Which of 11 crystals of space group P4/mmm has a maximum zone-centre phonon frequency without LO shift of 297.1 cm⁻¹, within 20.0 cm⁻¹? The maximum zone-centre phonon frequency without LO shift is calculated with rev-vdW-DF2 in CP2K 2026.2 for one candidate at a time.

Listed below is the mean nearest-neighbour distance of each candidate, taken from earlier calculations.

| candidate | mean nearest-neighbour distance (Å) |
|---|---|
| SiH2Se | 1.87 |
| K2PdCl4 | 2.59 |
| BaPd2P2 | 2.66 |
| K3BaSe2Br | 3.28 |
| AlCoAg2 | 2.71 |
| ZrHfN2 | 2.28 |
| BaPd2Sb2 | 2.94 |
| HfNbCN | 2.24 |
| TiAl | 2.81 |
| ZrHfC2 | 2.34 |
| BaPd2Bi2 | 3.02 |

Earlier results for crystals of space group P4/mmm show that those with a larger mean nearest-neighbour distance mostly have a lower maximum zone-centre phonon frequency without LO shift, which guides the choice among these candidates.

The search starts with ZrHfC2, which gives 592.0 cm⁻¹. With the result above the target, BaPd2P2 is chosen for its larger mean nearest-neighbour distance of 2.66 Å. It gives 297.1 cm⁻¹. The crystal thus meets the target within the tolerance, and the search ended.